BeSe (zinc blende): setting the band gap by adjusting the shear strain between [110] and [001]

The question was at which shear strain between [110] and [001] the band gap of BeSe (zinc blende) reaches 3.979 eV, to within 0.020 eV. I've tried to answer it with GLLB-SC calculations in GPAW. The crystal structures themselves come from an earlier relaxation with PBEsol. The set-up only allows runs at 0, +1.5, +3 and +4.5 %, so I can't check any intermediate values.

To begin with I did a run at 0 % and got 4.179 eV. The first run used a setting at one end of the range, and its result was too high. That leaves only the settings on one side, so I tried +1.5 % next, which gave 4.085 eV.

A straight line through the last two runs reaches the target at about +3.2 %. The nearest available setting is +3 %, which gave 3.982 eV. That falls within the tolerance, so no further runs were needed.